Search over pressure for the lattice parameter c of LaScNiO4 (I4mm)

The question is which pressure brings the lattice parameter c of LaScNiO4 (I4mm) to 11.952 Å, within 0.004 Å. It is answered with PBEsol in VASP. Values are available at 0, 2, 4 and 6 GPa. Other settings have no entries.

Run 1 is at 2 GPa. The result is 11.979 Å. The last value was too high. It is known that pressure usually shortens the lattice parameters. The next run therefore uses 4 GPa, and the result is 11.954 Å. This is close enough to 11.952 Å. The search is complete.